**The biaxial strain in the (001) plane at which TaNb2VN4 (Pmm2) attains a given minimum optical phonon frequency**

The task is to find the biaxial strain in the (001) plane that brings the minimum optical phonon frequency of TaNb2VN4 (Pmm2) to 170 cm⁻¹, within 1 cm⁻¹, with r2SCAN calculations in VASP. Calculations are available only at 0, +1, +2 and +3 %.

The initial run at +1 % yields 176 cm⁻¹.

With the value too high and only one run so far, a second run at +3 % is needed. It yields 164 cm⁻¹.

A linear estimate from the last two runs puts the target near +2.0 %. The closest setting available is +2 %, which gives 170 cm⁻¹.

This is close enough to the target, and three runs suffice.

The runs described above are listed below in the order in which they were made.

| strain (%) | min. optical phonon at Γ (cm⁻¹) |
|---|---|
| 1 | 176 |
| 3 | 164 |
| 2 | 170 |